A band gap of 7.21 eV, within 0.20 eV, is wanted from one of 12 crystals that contain magnesium. Calculations with HSE06 in the unnamed plane-wave code test the candidates one after another.

As a guide, here is the known mean atomic mass of every candidate.

```
candidate	structure	mean atomic mass (u)
MgAl2O4	spinel	20
MgTe	wurtzite	76
MgTe	Fm-3m	76
MgO	wurtzite	20
MgSe	F-43m	52
MgHgSe2	P-4m2	96
MgO	zinc blende	20
MgO	P6_3mc	20
Mg2Si	antifluorite	26
MgSe	zinc blende	52
MgSe	wurtzite	52
MgS	wurtzite	28
```

Among crystals that contain magnesium, those with a higher mean atomic mass mostly have a smaller band gap, according to earlier results. The search follows this.

First comes Mg2Si, with a result of 0.57 eV.

The value is too low. Next comes MgAl2O4, whose mean atomic mass is lower, at 20 u. It gives 7.21 eV.

This crystal fits. No further candidate is needed.